Calculations with Quantum ESPRESSO 7.5 at the PBE level are used to find the biaxial strain in the (001) plane at which VO2 (rutile) has a volume per atom of 9.64 Å³ ± 0.03 Å³. Calculations are available only at -2.4, -1.2, 0, +1.2 and +2.4 %.

The search starts at +2.4 %, which gives 10.29 Å³.

0 % is chosen next. The value so far is too high, and stretching a crystal usually gives it more volume. The run with 0 % gives 9.95 Å³.

The last two runs, joined by a straight line, give an estimate of −2.2 %. At −2.4 %, the nearest setting available, the result is 9.65 Å³.

The result matches 9.64 Å³ within the tolerance. The search ends after three runs.